10 crystals that contain zinc. Looking for a band gap of 0.79 eV (within 0.10 eV). One calculation per candidate, LDA in FLEUR. Before these runs, all structures were relaxed with r2SCAN.

Candidates and their mean atomic mass, known in advance:

\begin{tabular}{lr}
\hline
candidate & mean atomic mass (u) \\
\hline
HfZn3Al3 (R-3m) & 65.08 \\
ZnSiO3 (R3c) & 28.29 \\
ZnGaInTe4 (I-4) & 108.62 \\
MgZn3Cl8 (Immm) & 42.00 \\
ZnAg (CsCl type) & 86.62 \\
Mg4ZnHgO6 (P-3m1) & 38.27 \\
MgZnO2 (R-3m) & 30.42 \\
MgZnF4 (I4\_1md) & 27.61 \\
Zn3Pt3Sn2 (Pmm2) & 127.35 \\
CaZn2Sb2 (P-3m1) & 82.87 \\
\hline
\end{tabular}

Among crystals that contain zinc, earlier results link a higher mean atomic mass to a smaller band gap in most cases. The choice follows this.

Run 1 is Zn3Pt3Sn2. Its band gap comes out at 0.00 eV. Too low a result points to a lower mean atomic mass, and ZnGaInTe4, at 108.62 u, is calculated next, yielding 0.83 eV. This is the crystal we were looking for. The search ends.